For CoB (Pnma), the biaxial strain in the (001) plane is varied until the volume per atom equals 7.672 Å³ within 0.006 Å³. Each run is a CHGNet 0.3.0 calculation in the chgnet package. Only the settings -2.25, -1.5, -0.75 and 0 % can be run.

At 0 %, the first result is 7.755 Å³. The current value is too high. Since stretching a crystal usually gives it more volume, the next run uses -0.75 %. It gives 7.715 Å³.

By a linear estimate, the target lies at about -1.56 %. Running at the nearest available setting, -1.5 %, gives 7.673 Å³. The target of 7.672 Å³ is met within tolerance, and the search stops here.